Which of the crystals of four elements has the desired minimum direct gap?

Which of the 12 crystals of four elements has a minimum direct gap within 0.080 eV of 2.105 eV? I calculated the candidates in turn with M06, using VASP 6.6.1. The geometries used here come from an earlier relaxation with r2SCAN. The mean atomic mass is already known for all candidates:

| candidate | mean atomic mass (u) |
|---|---|
| K2Mg2SbP (P4mm) | 46.6 |
| CdHg2SeS2 (Cmc2_1) | 109.4 |
| Mg2CdSeS2 (Cmc2_1) | 50.7 |
| Rb2Mg2SbP (P4mm) | 62.0 |
| CuBSeS (P-4) | 46.3 |
| InCuSeS (P-4) | 72.3 |
| Al2GaBiAs2 (I-4m2) | 80.4 |
| Al2GaSbAs2 (I-4m2) | 65.9 |
| Al2GaAs2P (I-4m2) | 50.8 |
| Na2Mg2SbP (P4mm) | 41.2 |
| Zn2CdSeS2 (Cmc2_1) | 64.4 |
| Cs2Mg2SbP (P4mm) | 77.9 |

Earlier results for crystals of four elements show that those with a higher mean atomic mass mostly have a smaller minimum direct gap, and this is used to guide the choice of candidates.

For the first candidate, CuBSeS, the minimum direct gap comes out as 3.463 eV. That is too high, so the next candidate should have a higher mean atomic mass: Al2GaBiAs2, at 80.4 u. It gave 1.375 eV. A linear estimate from the last two results points to a mean atomic mass near 68.5 u. The closest remaining candidate is Al2GaSbAs2, at 65.9 u, which gives 2.133 eV. That matches the target of 2.105 eV, so this crystal is the one looked for.